This example searches 12 crystals that contain silicon for a longitudinal speed of sound of 4.53 km/s, within 0.10 km/s. Using VASP with r2SCAN, we calculate the candidates one by one. The mean atomic mass is already known for every candidate and is listed in the table below.

| candidate | structure | mean atomic mass (u) |
|---|---|---|
| SnSiO3 | cubic perovskite | 39.0 |
| Be2SiGeP4 | I-4 | 30.3 |
| SrSi2 | P4_132 | 47.9 |
| TiSi | Pnma | 38.0 |
| Be2SiSnSb4 | I-4 | 81.5 |
| Si4GeSn3 | P-43m | 67.6 |
| Si5Sn3 | P-43m | 62.1 |
| Si2GeO6 | C2 | 25.0 |
| CdSiSb2 | I-42d | 96.0 |
| Si2GeSnO8 | Cmmm | 31.3 |
| TiNb2SiC4 | P3m1 | 38.7 |
| ZrSi | rock salt | 59.7 |

Earlier results for crystals that contain silicon show that those with a higher mean atomic mass mostly have a lower longitudinal speed of sound, and this guides the choice of candidates.

The first candidate is TiNb2SiC4, with a longitudinal speed of sound of 7.43 km/s. Too high. Be2SiSnSb4, with a higher mean atomic mass of 81.5 u, comes next. It yields 4.59 km/s. That is close enough to 4.53 km/s, and the search ends with this crystal.